The task is to identify which of 13 crystals that contain sulfur has a minimum direct gap within 0.10 eV of 5.57 eV, calculating the minimum direct gap with G0W0@HSE06 in VASP 6.6.1 for one candidate at a time. All calculations used structures relaxed beforehand with r2SCAN.

The following table gives the known mean atomic mass of every candidate.

```
candidate         mean atomic mass (u)
ZnAu2SnSe3S (Cm)                   106
KIrS2 (P-3m1)                       74
NaIrS2 (P-3m1)                      70
Hf3SnS8 (P2)                        76
LiIrS2 (P-3m1)                      66
InCu2BS4 (I-4)                      48
MgAg2SnS4 (Ama2)                    61
MgS (P6_3mc)                        28
Zn2CdSeS2 (P3m1)                    64
TiSnS4 (I-4)                        49
ZnCd3S4 (P3m1)                      66
HfSnS4 (I-4)                        71
GaAgHg2Se3S (Cm)                   106
```

Earlier results for crystals that contain sulfur show that those with a higher mean atomic mass mostly have a smaller minimum direct gap. This guides the choice of candidates.

The search begins with MgAg2SnS4, which gives 1.64 eV. Below target, so the search moves to InCu2BS4, with a lower mean atomic mass (48 u), and obtains 2.36 eV. To bring the value up, MgS is chosen for its lower mean atomic mass of 28 u. It yields 5.57 eV. This crystal fits the requirement within the tolerance, which completes the search after three runs.